**Which of the crystals of two elements has the maximum zone-centre phonon frequency without LO shift we are after**

Among 8 crystals of two elements, I looked for one with a maximum zone-centre phonon frequency without LO shift of 256 cm⁻¹, within 3 cm⁻¹, calculating one at a time with r2SCAN in the unnamed code. From calculations done before, the bulk modulus of each candidate is as follows:

```
candidate           bulk modulus (GPa)
WMo (CsCl type)                    297
PbS (rock salt)                     58
AuSn (NiAs type)                    85
InSb (zinc blende)                  44
CdS (zinc blende)                   61
InAs (zinc blende)                  58
NbMo (CsCl type)                   224
InBi (zinc blende)                  36
```

Earlier results for crystals of two elements show that those with a higher bulk modulus mostly have a higher maximum zone-centre phonon frequency without LO shift as well, so I used that to guide the choice.

1. Starting with InSb, I got a maximum zone-centre phonon frequency without LO shift of 174 cm⁻¹.
2. That is too low, so the next candidate needed a higher bulk modulus: NbMo, with 224 GPa. It gave 255 cm⁻¹.

Since this is within the tolerance, this crystal is the answer, found after two runs.